The share of Te replaced by Se is sought at which Pb2TeS (R-3m) has a lattice parameter a of 7.4106 Å within 0.0090 Å. Each run is a PET-OMAD-S calculation in UPET 0.3.1. Runs can be performed at 0, 33.3, 66.7 and 100 % and at no other setting.

First run: 100 %, with 7.3512 Å. The first run used an extreme setting and gave a value that is too low, which leaves settings on one side only. The next is 33.3 %, giving 7.4823 Å. A linear estimate from the last two runs puts the target near 70 %. The closest setting available is 66.7 %, which gives 7.4130 Å. The result is within the tolerance, so the search stops here, after three runs.

Below, the same runs appear in the order in which they were carried out.

\begin{tabular}{lr}
\hline
share replaced (\%) & a (Å) \\
\hline
100 & 7.3512 \\
33.3 & 7.4823 \\
66.7 & 7.4130 \\
\hline
\end{tabular}